Crystals that contain aluminium: search for a crystal with the required band gap

The task was to find which of 11 crystals that contain aluminium has a band gap of 1.78 eV, within 0.10 eV. The band gap was calculated for one candidate at a time with PBE in ABINIT. The formation energy of each candidate was already known from earlier calculations and is listed below.

\begin{tabular}{lrr}
\hline
candidate & structure & formation energy (eV/atom) \\
\hline
Ba2TaAlO6 & P4/mmm & -2.926 \\
Al3Ga4InN8 & Cm & -0.705 \\
LuAl5 & P6/mmm & -0.126 \\
Al2Cu2Pt & R3m & -0.264 \\
Al3B5N8 & C2 & -1.018 \\
Al2GaN3 & Cm & -1.095 \\
AlGaSbN & P-6m2 & 0.697 \\
AlGaInSb3 & P3m1 & -0.133 \\
Al5BN6 & R3 & -1.240 \\
Al3Ga3In2N8 & P-4 & -0.619 \\
ScAlGa2N4 & P3m1 & -0.948 \\
\hline
\end{tabular}

The candidates were ordered using a trend found in earlier results for crystals that contain aluminium: those with a higher formation energy mostly had a smaller band gap.

The first candidate was AlGaInSb3, with a band gap of 0.00 eV.

Too low. The next candidate, Al2GaN3, had a lower formation energy (-1.095 eV/atom) and gave 3.21 eV.

A straight-line estimate through the two latest results pointed to a formation energy near -0.666 eV/atom. Among the candidates left, Al3Ga4InN8 (-0.705 eV/atom) was closest. Its result was 1.78 eV.

The result met the target of 1.78 eV within the tolerance, so this was the crystal being sought.